Question: which of 12 crystals that contain hafnium has a Young's modulus of 161.8 GPa, within 10.0 GPa? The Young's modulus is calculated for one candidate at a time, with MACE-MPA-0 in MACE.

From previous calculations, the volume per atom of each candidate is listed below.

```
candidate                  volume per atom (Å³)
ZrHfTiNbO8 (Pm)                           11.33
HfTaMoSi6 (P2)                            14.68
ZrHfSn2O6 (R3m)                           15.19
ZrHfTiVO8 (Pm)                            19.20
Ba2ZrHfAg4O8 (P-1)                        18.73
KBaHfNbO6 (F-43m)                         14.14
HfTiS4 (Pc)                               18.62
Hf2NbCN2 (I4mm)                           11.67
Ba4ZrHfPb2O12 (I4/mmm)                    15.76
HfNbN (P3m1)                              14.46
Hf2VRh (P4/mmm)                           17.70
CaHfO3 (cubic perovskite)                 13.81
```

Choice of candidate uses a trend from earlier results: among crystals that contain hafnium, those with a larger volume per atom mostly have a lower Young's modulus.

Starting with Ba2ZrHfAg4O8, the Young's modulus comes out at 72.5 GPa.

The result is below target. Next comes Ba4ZrHfPb2O12, whose volume per atom is smaller at 15.76 Å³, and it gives 172.1 GPa.

The result is above target. Next comes Hf2VRh, whose volume per atom is larger at 17.70 Å³, and it gives 164.9 GPa.

This is the crystal that was looked for, so the search stops here.